Finding the pressure that gives SrCd3F8 (Pm-3m) a set minimum direct gap

The question is which pressure brings the minimum direct gap of SrCd3F8 (Pm-3m) to 5.86 eV, within 0.01 eV. Each run uses HSE06@PBE in GPAW 26.7.0. All crystal structures had first been relaxed with PBEsol. Available settings for runs: 0, 2, 4, 6 and 8 GPa, and none in between.

The search starts at 2 GPa and gets 5.73 eV. The value falls short of the target, and the right direction is not yet clear. At 0 GPa, the result is 5.65 eV. On a straight line through the last two points, the target lies at about 5.2 GPa. A run at the nearest setting, 6 GPa, gives 5.84 eV. Right direction, too short a step. The next run, at 8 GPa, gives 5.90 eV. The search ends without a match. The target of 5.86 eV falls between the results for 6 GPa and 8 GPa, both outside tolerance. 6 GPa comes closest with 5.84 eV, and linear interpolation puts the target at about 6.7 GPa.